Which of 11 crystals of three elements has a band gap of 1.173 eV, within 0.100 eV? To answer this, the band gap was calculated for one candidate at a time with RPBE+D3 in GPAW. Before these calculations, the structures had been relaxed with PBEsol. For each candidate, the known mean atomic mass is given in the following table.

```
candidate                  mean atomic mass (u)
Ga2AsP (Pm)                                61.3
SnSiO4 (P2_1/c)                            35.1
Bi2SbAs (Pm)                              153.7
AlGa2As3 (I-4m2)                           65.2
Cd2AsBr (P3m1)                             94.9
GaIn5N6 (P3m1)                             60.7
AlGa2Sb3 (I-4m2)                           88.6
MgZnO2 (P-4m2)                             30.4
CdZnS2 (R3m)                               60.5
GaAlN2 (Cm)                                31.2
CsSrF3 (cubic perovskite)                  55.5
```

Among crystals of three elements, a higher mean atomic mass has mostly gone with a smaller band gap in earlier results, and the choice of candidates follows this trend. For AlGa2As3, the first candidate, the result is 1.038 eV. Since the value is below the target, the next choice is Ga2AsP, whose mean atomic mass is lower at 61.3 u. The result is 1.218 eV. This matches 1.173 eV within the tolerance, and the search ends with this crystal.